The aim is to find, by calculation with PBE in Quantum ESPRESSO, the share of Bi replaced by Sb for which the lattice parameter a of ZrCoBi (half-Heusler) equals 6.2186 Å within 0.0060 Å. Calculations are available at 0, 25, 50, 75 and 100 % and at no other settings.

We begin at 75 %, where the calculation yields 6.1244 Å. With only one value, and that one below the target, the direction of the next step is not yet known. A run at 50 % is therefore added, giving 6.1559 Å.

A straight line through the last two runs reaches the target at about 0 %. The nearest available setting is 0 %, which gives 6.2175 Å. With this result inside the tolerance, the search stops here, having taken three runs.

Gathered here, in the order of their execution, are all the runs described in this section.

```json
[
  {"share replaced (%)": 75, "a (Å)": 6.1244},
  {"share replaced (%)": 50, "a (Å)": 6.1559},
  {"share replaced (%)": 0, "a (Å)": 6.2175}
]
```